### Using the biaxial strain in the (001) plane to bring the strain normal to the plane of NaAgO (half-Heusler) to a chosen value

The question was at which biaxial strain in the (001) plane the strain normal to the plane of NaAgO (half-Heusler) would reach -1.04 %, within 0.10 %, and we answered it with PBEsol calculations in VASP. Only the settings -2, -1, +1 and +2 % are admissible for the calculations.

Our first try was at +1 %, which came out at -0.53 %. Since a crystal that is stretched in a plane usually gets thinner across it, and our value was too high, we went to +2 % next. It came out at -1.02 %. That fell inside the tolerance, and we were done after two runs.